Tuning the volume per atom of Ca2GeO4 (I4/mmm) by biaxial strain in the (001) plane

I look for the biaxial strain in the (001) plane that gives Ca2GeO4 (I4/mmm) a volume per atom of 11.84 Å³, within 0.02 Å³. Method: revTPSS, run in VASP. The available settings are -1.5, -0.75, 0, +0.75 and +1.5 %, and nothing in between.

Starting point +1.5 %. Result: 12.07 Å³. The value so far is too high. Since stretching a crystal usually gives it more volume, I moved to 0 %, which gave 11.83 Å³. That meets the target of 11.84 Å³, and I end the search.